## Finding the strain along [001] under uniaxial stress that gives Ni3Sn2Sb2 (C2/m) the wanted density

The question is at which strain along [001] under uniaxial stress the density of Ni3Sn2Sb2 (C2/m) reaches 9.01 g/cm³, within 0.01 g/cm³. I answer it with LDA calculations in the unnamed code. Only the following settings can be run: -3, -1.5, 0, +1.5 and +3 %.

The first run, at +3 %, gives 8.93 g/cm³.
It is known that stretching a crystal usually lowers its density. The value I have is too low, so I stepped to +1.5 % on the appropriate side and obtained 8.97 g/cm³.
A straight line through the last two runs reaches the target at about 0.0 %. The nearest available setting is 0 %, which gives 9.01 g/cm³.
0 % meets the target with 9.01 g/cm³, so the search ends after three runs.

All runs from the steps above appear below in chronological order.

```
strain (%)  density (g/cm³)
3                      8.93
1.5                    8.97
0                      9.01
```